# Sr2NbRuO6 (I4/m): determination of the biaxial strain in the (001) plane required for a specified mean nearest-neighbour distance

The task is to find the biaxial strain in the (001) plane at which the mean nearest-neighbour distance of Sr2NbRuO6 (I4/m) reaches 2.0925 Å, to within 0.0020 Å. Calculations with PBE in VASP 6.6.1 are used to answer it. Calculations can only be run at the following settings: -4.5, -3, -1.5 and 0 %.

The initial run was made at 0 % and gave 2.1318 Å. The value so far is too high. Since stretching a crystal usually moves its atoms apart, the next setting is -3 %, on the side this indicates. It gives 2.1025 Å.

Drawing a straight line through the two most recent results puts the target near -4.0 %. At -4.5 %, the closest available setting, the result is 2.0918 Å. The value falls within tolerance, which concludes the search after three runs.